## Screening crystals that contain calcium for a target density

We are given 11 crystals that contain calcium and wish to find one whose density lies within 0.2 g/cm³ of 7.5 g/cm³. The density is computed for a single candidate at a time, with revTPSS in VASP. We start from the following table, which gives the known mean atomic mass of each candidate.

| candidate | structure | mean atomic mass (u) |
|---|---|---|
| CaGe2 | CdI2 type | 62 |
| CaFeSO | Cmc2_1 | 36 |
| CaAl2Ge2 | P-3m1 | 48 |
| Ca2Li2SbAs | Pmm2 | 48 |
| Ca2NbAlO6 | Fm-3m | 30 |
| Ca2Bi | I4/mmm | 96 |
| CaSn2Pb | P4/mmm | 121 |
| CaMoPb2O6 | Fm-3m | 65 |
| Ca2Ge | antifluorite | 51 |
| CaAl2 | cubic Laves | 31 |
| Ca2Ag2SbAs | Pmm2 | 82 |

Earlier results for crystals that contain calcium show that those with a higher mean atomic mass mostly have a higher density. We use this to guide the choice.

For the first candidate, Ca2Li2SbAs, we obtain a density of 3.4 g/cm³. Too low, so a higher mean atomic mass is wanted. We take CaSn2Pb (121 u), which yields 7.4 g/cm³. With this result we have found the crystal sought, and the search ends.